The aim is to find the biaxial strain in the (001) plane at which the Fermi velocity of PrO2 (fluorite) reaches 1.516 ×10⁵ m/s, within 0.003 ×10⁵ m/s. Calculations with r2SCAN in VASP are used to answer this. All crystals were first relaxed with PBEsol, and the calculations were then performed on the relaxed structures. Runs can be performed at -1.5, -1, -0.5 and 0 %, and at no settings in between.

The first run, at −0.5 %, gives 1.502 ×10⁵ m/s.

The value is below the target. Since one run alone does not indicate the direction, a second calculation follows at −1 %, yielding 1.508 ×10⁵ m/s.

From the last two runs, a linear estimate puts the target at about −1.67 %. The closest setting available is −1.5 %, and there the result is 1.515 ×10⁵ m/s.

The value is close enough to the target, and the search ends after three runs.